Selection among crystals of space group Cm by density

The search covers 11 crystals of space group Cm. Target: a density of 4.4 g/cm³, tolerance 0.4 g/cm³. Each candidate is calculated separately with MACE-MPA-0 in MACE.

The mean atomic mass of each candidate is already known and is listed below.

| candidate | mean atomic mass (u) |
|---|---|
| YScIn2N4 | 52.4 |
| CoNi4Cu | 59.5 |
| Lu2ScNbO7 | 54.5 |
| ZnBe5O6 | 17.2 |
| YAlO3 | 32.8 |
| FePtB | 87.2 |
| Ba2Sr2Si5Sn3 | 78.9 |
| ScGa2InO6 | 39.5 |
| Ta3Nb2C5 | 78.9 |
| TaWN2 | 98.2 |
| Ga2In4As3P3 | 76.4 |

Within crystals of space group Cm, earlier results link a higher mean atomic mass to a higher density in most cases. The selection relies on this.

FePtB is calculated first. Its density is 13.1 g/cm³. The last value is too high. Moving to a lower mean atomic mass, the next candidate is ZnBe5O6, with 17.2 u. It gives 3.6 g/cm³. By a linear estimate from the last two results, the target lies at a mean atomic mass near 23.1 u. YAlO3, at 32.8 u, is the closest remaining candidate and gives 4.2 g/cm³. This crystal satisfies the requirement, so no further candidates are checked. Total: three runs.